### Mean nearest-neighbour distance of SiSn (Imm2) as a function of biaxial strain in the (001) plane

The biaxial strain in the (001) plane required for SiSn (Imm2) to have a mean nearest-neighbour distance of 2.5338 Å, within a tolerance of 0.0010 Å, is found through a series of GFN1-xTB calculations in tblite 0.8.0. Calculations are available only at the settings -1.2, 0, +1.2 and +2.4 %.

The search begins at +1.2 %, where the result is 2.5435 Å.

It is known that stretching a crystal usually moves its atoms apart. As the result so far is too high, the search moves to 0 %, where the value is 2.5344 Å.

This value lies within the tolerance of the target, so the search stops here.